### GaAlAs2 (R3m): strain along [0001] under uniaxial stress for a specified volume per atom

The strain along [0001] under uniaxial stress that brings the volume per atom of GaAlAs2 (R3m) to 23.548 Å³ ± 0.020 Å³ is sought, using PBE in VASP. The answer must come from runs at -1.5, -0.75, 0, +0.75 and +1.5 %, since these are the only settings that can be computed.

Run 1 is at 0 %: 23.666 Å³. Stretching a crystal usually gives it more volume. As the value is too high, -1.5 % is the next setting to try. It gives 23.444 Å³. From a straight line through the last two points, the target lies near -0.80 %. At -0.75 %, the nearest setting, the result is 23.554 Å³. This is close enough to 23.548 Å³. The search is complete.